Which of 11 crystals that contain antimony has a Young's modulus of 54.7 GPa, within 2.0 GPa? The Young's modulus is calculated for one candidate at a time with PET-OMat-S+D3(BJ) in UPET 0.3.1.

The following table gives, for each candidate, the mean nearest-neighbour distance as found in earlier calculations.

```
candidate,structure,mean nearest-neighbour distance (Å)
BiSbSe2S,Cm,2.7698
Bi2Sb2TeSe3S2,Cm,2.7857
Ga3In3Sb5P,P31m,2.5887
Al5Sb3Te3,Pmm2,2.6249
Sb4Te3Se3,Pm,2.7750
AlGaInSb2As,Pm,2.5894
AlGa4Sb5,R3m,2.6547
AlGaIn3Sb5,Cm,2.7108
BiSbTeSeS,Cm,2.8089
Bi3SbI12,R3,3.0611
Al7Sb3As3P,P1,2.4710
```

For crystals that contain antimony, earlier calculations indicate that the Young's modulus is mostly lower where the mean nearest-neighbour distance is larger. The selection of candidates follows this trend.

The search begins with Sb4Te3Se3, which gives 29.5 GPa. With the result below the target, Ga3In3Sb5P follows, having a mean nearest-neighbour distance of 2.5887 Å, which is smaller. Its result is 63.9 GPa. Linear estimation from the last two results points to a mean nearest-neighbour distance near 2.6385 Å. Al5Sb3Te3, whose mean nearest-neighbour distance is 2.6249 Å, is the closest left, and it gives 55.1 GPa. As the value meets the target of 54.7 GPa within the tolerance, the search ends with this crystal.